Tuning the volume per atom of SrSnS3 (R3m) by pressure

Using rev-vdW-DF2 in VASP 6.6.1, I searched for the pressure at which SrSnS3 (R3m) has a volume per atom of 22.64 Å³, within 0.10 Å³. Only the settings 0, 1.5, 3, 4.5 and 6 GPa are open to calculation here.

The first run, at 0 GPa, gives 24.12 Å³. The current value is too high. From physics, pressure lowers the volume per atom. The next setting is therefore 3 GPa, and there the value is 22.94 Å³.

Not yet far enough, though in the right direction. At 4.5 GPa the result is 22.45 Å³. No available setting meets the target. The results for the neighbouring settings 3 GPa and 4.5 GPa enclose 22.64 Å³, yet both fall outside the tolerance. I list 4.5 GPa as the closest, with 22.45 Å³, and linear interpolation between the two gives about 3.9 GPa.

The table below records every run, in the order in which I performed them.

```
pressure (GPa)  volume per atom (Å³)
0                              24.12
3                              22.94
4.5                            22.45
```